Stillinger-Weber calculations in LAMMPS locate the biaxial strain in the (001) plane that gives HgSe (zinc blende) a density of 7.98 g/cm³, within 0.01 g/cm³. The available runs cover 0, +1.5, +3 and +4.5 % and no settings in between.

A first calculation at 0 % returns 8.25 g/cm³. The current result is too high, and stretching a crystal usually lowers its density. The search therefore tries +1.5 % next and obtains 8.15 g/cm³. The straight line through the two latest runs hits the target at about +4.1 %. We take +4.5 %, the nearest setting, and obtain 7.98 g/cm³. This lies within the tolerance around the target of 7.98 g/cm³, so the search stops after three runs.

The table below lists every run described above, in the order we made them.

| strain (%) | density (g/cm³) |
|---|---|
| 0 | 8.25 |
| 1.5 | 8.15 |
| 4.5 | 7.98 |